## Setting the minimum direct gap of Sr2ZrHfO6 (Fm-3m) through the pressure

The question is at which pressure the minimum direct gap of Sr2ZrHfO6 (Fm-3m) reaches 5.02 eV, within 0.01 eV. I answer it with r2SCANh calculations in VASP 6.6.1. The structures come from an earlier relaxation with PBEsol, not with the method used here. I can run the calculations at 0, 5, 10 and 15 GPa and at no other settings.

The first run, at 15 GPa, gives 5.12 eV. The first run was made at an extreme of the available settings, and the value obtained was too high. Only the settings on one side therefore remain, and 10 GPa is taken next. It gives 5.07 eV.

A straight line through the last two runs reaches the target at about 5.0 GPa. The nearest setting available is 5 GPa, and it gives 5.02 eV. This lies within the tolerance, so I stop the search.